Which of these 10 crystals that contain bismuth has a bulk modulus of 39 GPa, within 1 GPa? We calculate the bulk modulus one candidate at a time with LDA in CP2K 2026.2.

Here is the volume per atom of each candidate, as found in earlier calculations.

```
candidate   structure  volume per atom (Å³)
ScGeBiTe4         R3m                29.119
BiPTe2S           R3m                25.991
Bi2Sb2Te5S         Cm                30.891
BiSb7             R3m                30.460
Bi2SeO2        I4/mmm                18.140
Al2GaBiAs2       P3m1                24.962
TlBiS2       P6_3/mmc                25.457
Bi2SbTe3         P3m1                32.400
Bi2SbSe3         P3m1                27.623
BiSb3Se6          R3m                25.990
```

The choice follows a trend seen for crystals that contain bismuth. Earlier results show that a larger volume per atom mostly comes with a lower bulk modulus.

We start with Al2GaBiAs2: 61 GPa. That is too high, so the next pick has a larger volume per atom: Bi2Sb2Te5S, at 30.891 Å³. It gives 39 GPa. That is close enough to 39 GPa. This crystal is the answer, and the search took two runs.